## AlN (wurtzite): solving for the strain along [11-20] under uniaxial stress at a wanted minimum direct gap

Target: minimum direct gap of AlN (wurtzite) equal to 4.14 eV within 0.01 eV, varying strain along [11-20] under uniaxial stress. Method LDA (VWN), code FLEUR MaX-R8.1. Structures were not relaxed at this level but taken from a PBEsol relaxation. The setting can only take the values -0.75, 0, +0.75 and +1.5 %.

At 0 % the result is 4.19 eV. The value is above target. To find the direction, a second run at +0.75 % gives 4.14 eV. This meets the target within the tolerance. Total: two runs.